Out of 8 crystals that contain strontium, we wanted the one whose effective hole mass is 1.31 mₑ, give or take 0.04 mₑ. Each candidate was calculated in turn with LDA (VWN), using FLEUR MaX-R8.1. The crystal structures themselves had been relaxed beforehand with a different method, PBEsol. Here is the band gap of each candidate, taken from earlier calculations:

```
candidate   structure  band gap (eV)
SrClF          P4/nmm          5.590
SrLi4Se2I2     P4/mmm          1.923
SrIF           P4/nmm          4.146
Sr3PbS4         Pm-3m          1.337
SrO         rock salt          3.154
SrS         rock salt          2.228
SrTe        rock salt          1.552
SrF2         fluorite          6.649
```

Earlier results for crystals that contain strontium show that those with a larger band gap mostly have a larger effective hole mass. That gives a sensible way to choose which candidate to try.

I started with SrS, which gives 0.49 mₑ.

The value is too low. Going to a larger band gap leads to SrIF at 4.146 eV, which gives 0.82 mₑ.

That is too low, so the next candidate should have a larger band gap: SrClF, with a band gap of 5.590 eV. It gives 1.42 mₑ.

So the search ends here with no hit. It is worth seeing how that conclusion is reached. The results and the guiding rule together say the wanted crystal should have a band gap between 4.146 eV and 5.590 eV, and when I checked the candidates we had not run yet, none of them fell between those values. The closest result was SrClF's, at 1.42 mₑ.